Using r2SCAN in VASP 6.6.1, we determine at which pressure the lattice parameter a of Ba2TiSnO6 (Fm-3m) comes to 8.04 Å, within 0.01 Å. Calculations are available only at the following settings: 0, 3, 6 and 9 GPa.

A first calculation at 0 GPa yields 8.13 Å.

The value so far is too high. Since pressure usually shortens the lattice parameters, the next setting to try is 6 GPa, which gives 8.04 Å. At 6 GPa the result, 8.04 Å, lies close enough to 8.04 Å, and the search ends after two runs.